## Finding the pressure that gives GeFe2O4 (spinel) a desired lattice parameter a

The aim here is to find the pressure at which GeFe2O4 (spinel) has a lattice parameter a of 8.2913 Å to within 0.0080 Å. We address this with r2SCAN in the unnamed plane-wave code. Runs are available at 0, 3, 6 and 12 GPa and at no other settings.

A first run at 12 GPa returns 8.2197 Å. The value so far is too low. Since pressure usually shortens the lattice parameters, the next run moved to 6 GPa, which gave 8.2953 Å. That result lies within the tolerance, and no further runs were needed. The search took two runs in total. If we interpolate between the calculated points, a value of exactly 8.2913 Å corresponds to about 6.32 GPa.